Goal: find the strain along [100] under uniaxial stress at which the volume per atom of BaAgSeF (P4/nmm) equals 21.92 Å³ to within 0.01 Å³. Method: PBEsol calculations in SIESTA 5.4.2. The available settings are 0, +1, +2 and +3 %. Values between them cannot be run.

The first run, at 0 %, gives 21.72 Å³. At this point the result is too low. It is known that stretching a crystal usually gives it more volume. Applying this, the next setting is +1 %, and the run gives 21.79 Å³.

A linear estimate from the last two runs puts the target near +2.9 %. We use the closest available setting, +3 %. It gives 21.92 Å³. No further runs are needed, because this value is within the tolerance. In total, the search took three runs.